Calculations with SCAN in GPAW are used to identify, among 12 crystals of space group R3 that contain oxygen, a crystal with a band gap of 2.917 eV, within 0.100 eV. Candidates are taken one at a time. These calculations used structures relaxed in advance with r2SCAN.

The table below lists each candidate together with its mean atomic mass, which is already known.

| candidate | mean atomic mass (u) |
|---|---|
| YAlIn2O6 | 44 |
| AlIn3O6 | 47 |
| Y2AlInO6 | 42 |
| ZnCdSi2O6 | 33 |
| ZnCdSn2O6 | 51 |
| AlGa2InO6 | 38 |
| ZnCdGe2O6 | 42 |
| NaNb2AgO6 | 41 |
| NaLiNb2O6 | 31 |
| Y3AlO6 | 39 |
| KNaNb2O6 | 34 |
| Sc3GaO6 | 30 |

For crystals of space group R3 that contain oxygen, a higher mean atomic mass has in earlier results usually been accompanied by a smaller band gap. The next candidate was selected accordingly. ZnCdSn2O6 is calculated first and gives 1.854 eV. The result lies below the target, so YAlIn2O6, whose mean atomic mass is lower at 44 u, is calculated next. It yields 2.908 eV. As the result lies within the tolerance, the search ended with this crystal.